The question here is what biaxial strain in the (001) plane brings the in-plane stress of TiB (Pnma) to 8.654 GPa, within 0.900 GPa. Runs with PBEsol in GPAW are used to find it. The settings covered by the runs are -1.6, -0.8, +0.8 and +1.6 %. No other settings can be checked with this data.

The first run, at -0.8 %, gives -4.564 GPa. We know that more stretching needs more tensile stress. With the value so far too low, the next run is placed at +1.6 %. It gives 8.296 GPa. The result is within the tolerance, so the search stops here.